PET-OMAD-S calculations in UPET locate the share of Zn replaced by Cd that gives ZnSe (zinc blende) a density of 5.611 g/cm³, within 0.010 g/cm³. The setup permits calculations at 0, 25, 50, 75 and 100 % and at no other settings.

Starting at 50 %, the result is 5.547 g/cm³. The value falls short of the target. A single run gives no direction, so we try 100 % next and get 5.645 g/cm³. From the last two runs, a linear estimate gives about 83 %. The closest setting is 75 %, and it gives 5.607 g/cm³. This lies within the tolerance around the target of 5.611 g/cm³, so the search stops after three runs.